## Which of the crystals that contain sulfur has the wanted Debye temperature

Among 13 crystals that contain sulfur, one is sought whose Debye temperature lies within 10.00 K of 134.91 K. Candidates are calculated one after the other, using PET-MAD-S 1.6 in UPET 0.3.1.

The mean atomic mass of each candidate is already known and listed below.

| candidate | structure | mean atomic mass (u) |
|---|---|---|
| Ge8Sn4Te8SeS3 | P3m1 | 93.83 |
| CdHg2Te2S | P3m1 | 133.47 |
| Zn3Cd2SeS4 | Cm | 62.82 |
| Cd4HgTe4S | Imm2 | 119.27 |
| SrZr2PbS6 | Pmm2 | 66.96 |
| Pb8Te4Se3S | I4/mmm | 152.31 |
| Zn2Cd2SeS3 | P3m1 | 66.34 |
| Zn2Cd2TeSe2S | Pmm2 | 84.15 |
| Hg4TeSeS2 | P3m1 | 134.13 |
| Zn3Cd2SeS4 | R3m | 62.82 |
| CaBeS4 | P2_1/c | 29.56 |
| Zn2BeSeS2 | Imm2 | 47.14 |
| MgZnCd2S4 | P3m1 | 55.34 |

Earlier results for crystals that contain sulfur show that a higher mean atomic mass mostly goes with a lower Debye temperature. This guides the choice of candidates.

The first candidate is Zn2Cd2SeS3. Its Debye temperature comes out at 252.44 K. The result is above the target. The next candidate should have a higher mean atomic mass. Cd4HgTe4S, at 119.27 u, gives 153.28 K. Linear estimate from the last two results: mean atomic mass of about 129.08 u. Nearest remaining candidate: CdHg2Te2S, at 133.47 u. Result: 139.80 K. The search ends with this crystal, after three runs. Its result is within the tolerance.